Target: a density of 11.61 g/cm³, within 0.20 g/cm³, among 12 crystals of two elements. Candidates are calculated one at a time with N12 in VASP.

Known mean atomic mass for all candidates:

```
candidate         mean atomic mass (u)
GaAs (NiAs type)                 72.32
Cu3Pd (I4/mmm)                   74.26
In2Pt (I4/mcm)                  141.57
PbO2 (rutile)                    79.73
PbO (rock salt)                 111.60
PdRu (WC type)                  103.75
VSe2 (rutile)                    69.63
PtSb2 (Pa-3)                    146.20
Ga3Os (P4_2/mnm)                 99.85
CaO (rock salt)                  28.04
NbAs (I4_1md)                    83.91
Ga3Fe (P4_2/mnm)                 66.25
```

For crystals of two elements, earlier results indicate that mean atomic masses and densities mostly rise together. Candidates are chosen accordingly. The first candidate is Ga3Fe, with a density of 7.20 g/cm³. The value is too low. PbO, with a higher mean atomic mass of 111.60 u, comes next and gives 10.57 g/cm³. Below target. In2Pt, whose mean atomic mass is higher at 141.57 u, gives 11.66 g/cm³. This meets the target. Result: In2Pt, 11.66 g/cm³, after three runs.